# Tuning the mean nearest-neighbour distance of Hf2SiGeO8 (I-4) by pressure

This search finds the pressure for which Hf2SiGeO8 (I-4) reaches a mean nearest-neighbour distance of 1.7763 Å, with a tolerance of 0.0009 Å. Runs use PBEsol in VASP 6.6.1. The answer must come from runs at 0, 3, 6 and 12 GPa, since these are the only settings that can be computed.

The first run, at 0 GPa, gives 1.7864 Å. Pressure usually brings the atoms closer together. As the value is too high, 3 GPa is the next setting to try. It gives 1.7815 Å. A straight-line estimate gives about 6.2 GPa. The nearest setting, 6 GPa, yields 1.7768 Å. The target is met within the tolerance, which ends the search.